Finding a crystal with a set ionisation energy among films that contain selenium

Goal: find among 10 films that contain selenium a crystal whose ionisation energy is 5.868 eV, within 0.050 eV. Each candidate was calculated separately with PBE in VASP 6.6.1. Each candidate's mean nearest-neighbour distance had been calculated earlier. These values are given below.

```
candidate          crystal structure    film  mean nearest-neighbour distance (Å)
Pb6SeS5(010)                    C2/m  12.8 Å                                2.788
HgSe(11-20)                 wurtzite   6.6 Å                                2.649
GaCuSe2(110)                   I-42d   4.0 Å                                2.366
CdPbTeSe(11-20)                  R3m   4.4 Å                                2.706
MgPbTeSe(11-20)                  R3m   4.3 Å                                2.698
Cd2SeS(100)                   Pmn2_1   4.3 Å                                2.519
ZrSnSe4(110)                    Imma  10.9 Å                                2.613
Ge2SnTe2Se(11-20)               P3m1   4.2 Å                                2.734
Te5Se(100)                        P2  11.6 Å                                2.707
MgZnSeS(11-20)                  P3m1   8.1 Å                                2.385
```

Earlier results for films that contain selenium showed that those with a larger mean nearest-neighbour distance mostly have a lower ionisation energy. This guided the choice of candidates.

The first candidate was MgPbTeSe(11-20), and its ionisation energy came out as 5.186 eV. The value was below the target. We moved to a smaller mean nearest-neighbour distance and took ZrSnSe4(110) (2.613 Å), which gave 5.876 eV. The result was within the tolerance, and the search ended with this crystal.